This entry tracks the search for the biaxial strain in the (0001) plane that brings the minimum direct gap of Li2ZrN2 (P-3m1) to 2.44 eV, within 0.01 eV, using LDA calculations in VASP 6.6.1. The available runs cover -1.6, -0.8, 0, +0.8 and +1.6 %, and nothing in between or beyond.

The search begins at 0 %, with a result of 2.34 eV. Too low so far. To see which way the value moves, we add a run at +1.6 %, which gives 2.48 eV. Going by a straight line through the last two runs, the target should be at about +1.14 %. Running at the nearest setting, +0.8 %, gives 2.41 eV. The results for +0.8 % and +1.6 % bracket the target of 2.44 eV, and there is no setting between them. Neither is within the tolerance, so the search stops without a match. The nearest result is 2.41 eV, from +0.8 %. Connecting the two results by a straight line, the target is met at about +1.14 %.